Screening crystals that contain nitrogen for a target transverse speed of sound

To find which of 15 crystals that contain nitrogen reaches a transverse speed of sound of 5.799 km/s (within 0.100 km/s), candidates were run one by one with PET-OMat-S in UPET. For guidance, the table gives the already known mean atomic mass of every candidate.

| candidate | mean atomic mass (u) |
|---|---|
| TaNbN2 (Pm) | 75.5 |
| TaNbN (P4/nmm) | 96.0 |
| HoY3N4 (Pm-3m) | 61.0 |
| TiV2MoN4 (P3m1) | 37.7 |
| Mn3PdN (Pm-3m) | 57.0 |
| FeN (zinc blende) | 34.9 |
| AlInB2N4 (Pm) | 27.4 |
| ZnCr3N (Pm-3m) | 47.1 |
| HfNbN2 (P4/mmm) | 74.9 |
| ZnAl2SnN4 (Pm) | 36.8 |
| Al2GaB3N6 (P31m) | 20.0 |
| HfGeSn2N4 (Cm) | 68.1 |
| Al2Ga4P3N3 (Pm) | 39.0 |
| Hf2W3N5 (P-6m2) | 97.9 |
| Y4PN3 (Pm-3m) | 53.6 |

Guided by earlier results for crystals that contain nitrogen, where a higher mean atomic mass mostly came with a lower transverse speed of sound, the search picks candidates accordingly.

HoY3N4 was calculated first and gives 4.187 km/s.

Since the result falls short, AlInB2N4 is chosen for its lower mean atomic mass of 27.4 u. Result: 4.220 km/s.

That is too low, so a crystal with a lower mean atomic mass is next: Al2GaB3N6, with a mean atomic mass of 20.0 u. It gives 5.756 km/s.

The crystal meets the requirement, so no further candidates are checked. Total: three runs.